We want to know at which pressure the density of W2MoS9 (Cmmm) comes to 3.88 g/cm³, allowing 0.01 g/cm³ either way. PET-OMAD-S calculations in UPET will tell us. The available runs cover 0, 0.5, 1 and 2 GPa, and no other settings.

Our first run is at 0 GPa. The result is 3.86 g/cm³. So far the value is too low. Since pressure raises the density, the next run uses 1 GPa, which gives 3.91 g/cm³. Fitting a straight line through the last two runs gives about 0.40 GPa for the target. The next run is therefore at 0.5 GPa, the nearest available setting, and gives 3.88 g/cm³. This lies within the tolerance of the target, so no further runs are needed.